We look for the strain along [0001] under uniaxial stress that brings the volume per atom of AlBN2 (R3m) to 8.25 Å³, with a tolerance of 0.01 Å³, using PBEsol calculations in VASP 6.6.1. The runs are restricted to -0.5, 0, +0.5 and +1 %, and no other settings can be used.

The first calculation is made at 0 % and gives 8.20 Å³. Our value is too low. It is known that stretching a crystal usually gives it more volume, so the search continues with +1 %. This gives 8.25 Å³. The target of 8.25 Å³ is met within the tolerance, and the search ends here.